At which strain along [110] under uniaxial stress does the band gap of BaSn2PbO6 (P4/mmm) reach 0.81 eV, within 0.01 eV? Calculations with PBE in VASP 6.6.1 answer this. The available settings are limited to -3, -2, -1 and 0 %.

At 0 % the result is 0.70 eV. Run one, at the limit of the range, gave too low a value, which leaves the settings on one side. Of these, −1 % is next and yields 0.75 eV. By a straight line through the last two runs, the target lies near −2.2 %. At −2 %, the nearest available setting, the result is 0.79 eV. The change was in the right direction but insufficient, so −3 % is next: 0.81 eV. This is within the tolerance. The search is complete after four runs.